For TaV2 (cubic Laves), we look for the pressure at which the lattice parameter a equals 6.9891 Å within a tolerance of 0.0030 Å. The answer is found by running PBEsol calculations in ABINIT at several settings. Runs can be carried out at 0, 2, 4 and 6 GPa and at no other settings.

The search begins at 0 GPa, where the result is 7.0526 Å. The value so far was too high, and since pressure usually shortens the lattice parameters, the search moved to 2 GPa, which gave 7.0307 Å.

According to a linear estimate based on the last two runs, the target is reached at about 5.8 GPa. The nearest available setting is 6 GPa, where the result is 6.9895 Å. As this lies within the tolerance of the target, the search ended at this point.